The task is to find, among 12 crystals that contain tellurium, a crystal with a Debye temperature of 497 K within 10 K. We use MACE-MPA-0 in MACE and treat the candidates one by one. The following table gives, for every candidate, the volume per atom known from earlier calculations.

| candidate | volume per atom (Å³) |
|---|---|
| Ba3Zr2Te7 (I4/mmm) | 37.459 |
| Cr2FeTe4 (spinel) | 25.958 |
| Cd5TeSe2S2 (I-4m2) | 29.746 |
| NbAg3Te3Se (Ima2) | 33.135 |
| AlGaIn6Te7S (Cm) | 32.974 |
| Zn6TeSe3S2 (Pm) | 23.403 |
| Al2TeC (I-42d) | 18.756 |
| Ba3Zn3AsPTeO14 (P3) | 15.369 |
| Zn4TeSe2S (P3m1) | 24.269 |
| Hg4Te2SeS (Pmm2) | 33.023 |
| Zn6Te2SeS3 (Pmm2) | 23.770 |
| W2MoTeO12 (P1) | 14.078 |

The choice of the next candidate follows a trend seen in earlier results for crystals that contain tellurium: a larger volume per atom mostly comes with a lower Debye temperature.

We begin with NbAg3Te3Se, which gives 143 K. Too low a value calls for a smaller volume per atom. With 14.078 Å³, W2MoTeO12 fits, and its calculation yields 495 K. The crystal therefore satisfies the condition, and the search stops here.